## Finding the share of P replaced by As that gives MoP2 (C2/m) a chosen lattice parameter a

We want to find the share of P replaced by As at which MoP2 (C2/m) has a lattice parameter a of 9.010 Å, give or take 0.030 Å. To get there we run PET-MAD-S 1.6 calculations in UPET 0.3.1. The list of possible settings is short: 0, 25, 50, 75 and 100 %. Nothing outside that list can be run.

Starting at 100 %, we get 9.149 Å. Since the first run sat at one end of the range and its value was already too high, there is only one direction left to go. So we move to 50 %, which gives 8.881 Å. From the last two runs, a linear estimate says about 74 %. We go to 75 %, as close as we can get, and the result is 8.993 Å. This is close enough to 9.010 Å, and we can stop after three runs.